## Finding the share of Hf replaced by Ti that gives HfN (rock salt) the wanted volume per atom

The goal is a volume per atom of 9.76 Å³ for HfN (rock salt), within 0.20 Å³. We change the share of Hf replaced by Ti and calculate the volume per atom with PBEsol, using VASP 6.6.1. Pick the setting from this list: 0, 33.3, 66.7 and 100 %. Other values cannot be run.

First we calculate at 66.7 %. This gives 10.07 Å³. The value is too high. We do not yet know the direction. A second run at 0 % gives 11.32 Å³. The step made things worse. We switch to 100 %, on the other side. This gives 9.30 Å³. The target 9.76 Å³ lies between the results for 66.7 % and 100 %. These two settings are neighbours. Neither result is within the tolerance. The closest is 66.7 %, with 10.07 Å³. A straight line between the two results reaches the target at about 80 %.